Which of 12 crystals of space group Pm has an effective hole mass of 1.30 mₑ, within 0.04 mₑ? We answer this by calculating the effective hole mass with PBEsol in the unnamed plane-wave code, one candidate after the other.

Earlier calculations have already provided the band gap of these candidates. They are listed here.

| candidate | band gap (eV) |
|---|---|
| MgGaInSnN4 | 0.5 |
| Al7GaP8 | 1.6 |
| ZrSi4GeN8 | 2.5 |
| BaCaTi2O6 | 2.2 |
| Cu2SeC2SN2 | 2.0 |
| Au2SeC2SN2 | 1.7 |
| Ag2SeC2SN2 | 1.9 |
| Si2Ge3SnN8 | 2.1 |
| Y2Au2S3O | 1.6 |
| TaSbO5 | 1.3 |
| Al4Ga2Sb3As2P | 0.3 |
| Si5GeN8 | 4.0 |

For crystals of space group Pm, earlier results suggest that the effective hole mass is mostly larger when the band gap is larger. The choice of candidates follows this trend.

Our first calculation, for Y2Au2S3O, gives an effective hole mass of 0.82 mₑ. The target lies above this result, so the search continues with ZrSi4GeN8, which has a larger band gap of 2.5 eV. It yields 1.28 mₑ. Its result is within the tolerance, so the search stops here with this crystal as the answer.